## Search over the strain along [1-100] under uniaxial stress for a desired minimum direct gap of Al2O3 (R-3c)

The question here is at which strain along [1-100] under uniaxial stress the minimum direct gap of Al2O3 (R-3c) reaches 7.970 eV, within 0.020 eV. We answer it with HSE06 calculations in VASP 6.6.1. The calculations are restricted to the following settings: -1.5, 0, +1.5 and +3 %.

We begin at 0 %, which yields 8.153 eV. This is too high, and a single run does not show which way to go. A second run at +3 % gives 7.790 eV. Based on a linear estimate through the last two runs, the target should lie at about +1.5 %. At +1.5 %, the nearest available setting, the result is 7.976 eV. This is within the tolerance, and the search ends with three runs in total.